## A target mean nearest-neighbour distance among crystals of space group Cm

We look for a mean nearest-neighbour distance of 1.904 Å, within 0.030 Å, among 14 crystals of space group Cm. One crystal is calculated at a time. The method is r2SCAN, and the program is the unnamed code.

The mean atomic mass is already known for each candidate. It is listed below.

| candidate | mean atomic mass (u) |
|---|---|
| Si5GePb2 | 78 |
| Nb2O5 | 38 |
| Al3Ga2InN6 | 35 |
| AlGa6In5Sb9As3 | 98 |
| Cd2Sn2AsP3 | 79 |
| AlGaInSb3 | 96 |
| Sc2AlGaN4 | 30 |
| MgCdTeS | 74 |
| HfSnSe4 | 102 |
| Al2GaAs2P | 51 |
| HfMoO5 | 51 |
| HfTiPb2N4 | 87 |
| In4SbAs2P | 95 |
| CuCNO | 26 |

For crystals of space group Cm, earlier data link mean atomic mass and mean nearest-neighbour distance. A higher mean atomic mass mostly comes with a larger mean nearest-neighbour distance. The search follows this link. The first crystal tried is Cd2Sn2AsP3, with a mean nearest-neighbour distance of 2.529 Å. The value exceeds the target. The search moves to a lower mean atomic mass. Al3Ga2InN6 has 35 u and gives 1.920 Å. This crystal reaches 1.904 Å within the tolerance. The search stops here.